## Finding the biaxial strain in the (0001) plane that gives Ga3AsP2 (P3m1) a set volume per atom

We look for the biaxial strain in the (0001) plane that brings the volume per atom of Ga3AsP2 (P3m1) to 20.23 Å³, to within 0.04 Å³, with PET-OMAD-S calculations run in UPET 0.3.1. Only -2.25, -1.5, -0.75 and 0 % are available as settings for the runs.

At 0 %, the first result is 20.94 Å³. So far the result is too high, and stretching a crystal usually gives it more volume. The search therefore moves to -1.5 % and obtains 20.47 Å³. A straight line through the last two results points to roughly -2.27 %. We take -2.25 %, the nearest setting available, and get 20.23 Å³. That meets the target 20.23 Å³ within the tolerance. Search complete after three runs.